For TiSi2O6 (C2), the biaxial strain in the (001) plane was sought at which the calculated minimum direct gap equals 4.458 eV within 0.004 eV. All runs used AM05+U in VASP. At -2.4, -1.6, -0.8 and 0 %, and at no other setting, runs could be performed.

The first run, at 0 %, gives 4.400 eV. The first run was made at one end of the available range, and its result was too low. Only settings on one side of it therefore remain, and the next run uses -1.6 %, which gives 4.458 eV. That is close enough to 4.458 eV, and the search concludes after two runs.